## Tuning the density of V3Co (Pm-3n) by strain along [110] under uniaxial stress

Calculations (PET-OMat-S, UPET 0.3.1) are used to find at which strain along [110] under uniaxial stress the density of V3Co (Pm-3n) equals 6.98 g/cm³, to within 0.01 g/cm³. No settings other than 0, +1, +2 and +3 % can be run.

The search begins at 0 %, which gives 7.01 g/cm³. Result so far: too high. It is known that stretching a crystal usually lowers its density. Accordingly, +2 % was run next and gave 6.95 g/cm³. The linear estimate is about +1.0 %. Nearest setting: +1 %. Result: 6.98 g/cm³. This is within the tolerance, and the search ends.